**Picking a candidate from crystals of two elements by density**

Among 9 crystals of two elements, we want one whose density is 9.521 g/cm³, within 0.100 g/cm³. The density is calculated for each candidate in turn, with r2SCAN in VASP.

The mean atomic mass of each candidate is already known and is listed below.

```
candidate,mean atomic mass (u)
HfGa2 (P6/mmm),105.98
PdSi (P4/nmm),67.25
MgH2 (fluorite),8.77
TiMo2 (CdI2 type),79.92
Ag3Bi (Pmm2),133.15
NbCr2 (cubic Laves),65.63
OsS2 (Pnnm),84.78
WN (rock salt),98.92
HgO (R3m),108.29
```

Among crystals of two elements, those with a higher mean atomic mass mostly have a higher density as well, judging by earlier results. That shapes which candidate we try.

Starting with NbCr2, we get a density of 7.972 g/cm³. We fell short, so the next pick has a higher mean atomic mass. That is OsS2, with 84.78 u, giving 9.034 g/cm³. A linear estimate from the last two points lands at about 93.56 u for mean atomic mass. The closest remaining candidate is WN (98.92 u), which gives 16.048 g/cm³. No hit this time. With a target of 9.521 g/cm³ and the rule we searched by, the mean atomic mass we need lies between 84.78 u and 98.92 u, and none of the untried candidates falls inside it. This is after three runs. The closest value on record is OsS2's, 9.034 g/cm³.